The question is at which biaxial strain in the (0001) plane the minimum direct gap of Al2CS (R3m) reaches 2.695 eV, within 0.006 eV, and HSE06@PBE calculations in GPAW 26.7.0 are used to find it. The geometries used here come from an earlier relaxation with PBE. Runs are only possible at -3, -2, -1 and 0 %, so the answer has to come from one of those settings.

The search begins at 0 %, which gives 2.768 eV. The first run used the setting at the very end of the range, and its result was too high, so the search continued with the settings on the only side left, beginning with -1 %. It gave 2.737 eV.

Drawing a straight line through the two most recent points puts the target near -2.4 %, so the next run is at -2 %, the closest setting available, and it yields 2.698 eV. That meets the target within the tolerance, so we can stop here.